The target is an ionisation energy of 6.924 eV, with a tolerance of 0.070 eV, among 15 films that contain selenium. Each candidate is calculated in turn with PBEsol in GPAW. Each candidate's band gap comes from earlier calculations and is shown in the following table.

```
candidate          crystal structure                    film  band gap (eV)
Zn4SeS3(11-20)                  P3m1                   3.8 Å           2.92
Cd2SeS(11-20)                      –  8 Å, Se at the surface           1.79
SnSeS(110)                      Imma                   5.3 Å           0.98
MgCd2HgSe4(010)                   Cm                  10.7 Å           1.27
Zn3SeS2(010)                    Imm2                  11.6 Å           1.96
CdPbTeSe(11-20)                 P3m1                   6.9 Å           1.55
BaSe(001)                  rock salt                  13.1 Å           1.76
ZnCdTeSe(11-20)                  R3m                   8.6 Å           1.50
NaSbTeSe(11-20)                  R3m                  10.6 Å           0.81
LuAgSe2(001)              P2_12_12_1                  13.4 Å           1.03
ZnSe(11-20)                 wurtzite                   7.9 Å           2.17
Y3Al3Se2O7(11-20)                  –  8 Å, Se at the surface           2.55
Ge2PbSe3(001)                      –  9 Å, Ge at the surface           0.60
NaInSe2(11-20)                  R-3m                   6.0 Å           0.95
Pb2TeSe(100)                    C2/m                  14.5 Å           0.47
```

Within films that contain selenium, earlier results point to a higher ionisation energy for those with a larger band gap, in most cases. This serves as a guide in the search.

1. The first candidate is LuAgSe2(001), and its ionisation energy comes out as 5.809 eV.
2. Too low. The search turns to Zn3SeS2(010), whose band gap of 1.96 eV is larger, and finds 5.768 eV.
3. This does not fit the rule of thumb: the result for Zn3SeS2(010) is further from the target, showing that band gap alone does not settle it. The search continues. With the result too low, Y3Al3Se2O7(11-20) follows, having a larger band gap of 2.55 eV. It gives 6.950 eV.

That makes it the crystal sought, and the search stops after three runs.